Among 10 crystals of three elements, we search for one with a minimum direct gap of 3.7 eV within 0.1 eV, calculating each candidate separately with HSE06 in VASP 6.6.1. The crystal structures had been relaxed with rev-vdW-DF2 before these calculations. For every candidate, the mean atomic mass is known beforehand, as shown below.

| candidate | mean atomic mass (u) |
|---|---|
| HfPtSe4 (P2_1/m) | 114.91 |
| WMo3S8 (Pmm2) | 60.68 |
| AlB2N3 (P6_3/mmc) | 15.10 |
| GeSnS2 (Cmc2_1) | 63.86 |
| CdPSe3 (R-3) | 76.06 |
| ZnPbTe2 (P-6m2) | 131.94 |
| ZnSnO3 (R3m) | 46.42 |
| Al3B5N8 (Pm) | 15.44 |
| GaInSe2 (P-6m2) | 85.62 |
| Ge3SnBr8 (P-6m2) | 81.32 |

The next candidate was chosen using a trend from earlier results for crystals of three elements: a higher mean atomic mass mostly goes with a smaller minimum direct gap. We start with Ge3SnBr8, which gives a minimum direct gap of 2.9 eV. Because this is too low, we move to a lower mean atomic mass and calculate ZnSnO3, whose mean atomic mass is 46.42 u. This gives 1.2 eV. The result for ZnSnO3 moved away from the target, against the rule of thumb, so the mean atomic mass is not all that counts. The search continues. Since the value is too low, the next candidate is AlB2N3, with a lower mean atomic mass of 15.10 u. Its result is 3.7 eV. This crystal is therefore the one the search was looking for.